There are 13 crystals that contain silicon to choose from. The target is a band gap of 2.93 eV, with a tolerance of 0.20 eV. The candidates are calculated one after another with LDA in PySCF 2.15.1. The crystal structures had been relaxed with PBEsol before these calculations. The mean atomic mass does not need to be calculated. The table lists it for every candidate.

| candidate | structure | mean atomic mass (u) |
|---|---|---|
| MoSiGe | I4mm | 66 |
| Li2SiPbO4 | P3_121 | 39 |
| W2Si3Ge | Amm2 | 87 |
| Li2SiO3 | Cmc2_1 | 15 |
| SiPb2Se4 | P2_1/c | 108 |
| Si2GeC | P-4m2 | 35 |
| Si2Sn | antifluorite | 58 |
| IrSi | Pnma | 110 |
| Si2Ge3Sn | Imm2 | 65 |
| SiC7 | P-43m | 14 |
| ZrSiO4 | I4_1/amd | 31 |
| Si14GeSn | P-42m | 37 |
| SiGeSn6 | P-4m2 | 102 |

We use a trend to guide the search. For crystals that contain silicon, earlier results link a higher mean atomic mass to a smaller band gap in most cases.

The first crystal to be calculated is Si2GeC. It gives 0.00 eV.

Since the value is too low, the search moves to a lower mean atomic mass. The next candidate is SiC7, with 14 u. It gives 2.75 eV.

The target of 2.93 eV is met within the tolerance. The search over crystals took two runs.